Which value of the pressure brings Pd2Si (P6_3/mmc) to the wanted mean nearest-neighbour distance

The question was what pressure brings the mean nearest-neighbour distance of Pd2Si (P6_3/mmc) to 2.519 Å, give or take 0.001 Å. I searched for the answer with r2SCAN in VASP. Any run I do has to be at one of 0, 1.5, 3, 4.5 and 6 GPa, as no other settings are possible.

I began with 0 GPa, which gave 2.532 Å.

The last result was too high, and since pressure usually brings the atoms closer together, 1.5 GPa was the sensible next setting. That run gave 2.527 Å.

Following a straight line through the last two results, I expected the target near 3.9 GPa. So I tried 4.5 GPa, the nearest setting, and got 2.519 Å.

Close enough to the target, so I stopped here.